Calculations with MS2, performed in VASP, are used to locate the biaxial strain in the (001) plane at which SiGe2SnO8 (C2/m) has a mean nearest-neighbour distance of 1.8485 Å, within 0.0007 Å. Within this study, a crystal can be computed at -1, -0.5, 0, +0.5 and +1 % only.

At 0 %, the starting point, the calculation returns 1.8450 Å. It is well established that stretching a crystal usually moves its atoms apart. As the current result was too low, the setting +0.5 % was the sensible next choice, and it returned 1.8485 Å. The result falls within the tolerance, which concludes the search.